## Finding the share of Ge replaced by Si that gives Ti2TaPd3Ge3 (Amm2) the lattice parameter b we want

I searched for the share of Ge replaced by Si at which the lattice parameter b of Ti2TaPd3Ge3 (Amm2) is 11.077 Å, give or take 0.010 Å, using r2SCAN in VASP. Runs are possible at 0, 33.3, 66.7 and 100 % and at no setting in between.

First I tried 0 % and got 11.341 Å. After the first result came back too high at an end of the range, the search could only go one way. 66.7 % was next in line and returned 11.175 Å.

The step was in the right direction but too short, so the next run was at 100 %, giving 11.074 Å. This lands close enough to the target of 11.077 Å, and the search ended after three runs. Interpolating between the runs, exactly 11.077 Å would be reached at about 99.0 %.